This study addressed the biaxial strain in the (0001) plane required for a strain normal to the plane of -0.594 % in Al3Ga5Se8 (P3m1), within 0.100 %. The strain normal to the plane was calculated with PBE+D3(BJ) using the unnamed code. Only the settings -2, -1, +1 and +2 % were available for the calculations.

We started at -1 % and obtained 0.536 %. Because a crystal that is stretched in a plane usually gets thinner across it and the last result was too high, the search proceeded to +1 %. This run gave -0.560 %. The result was accordingly accepted as matching the target of -0.594 %, and the search was stopped.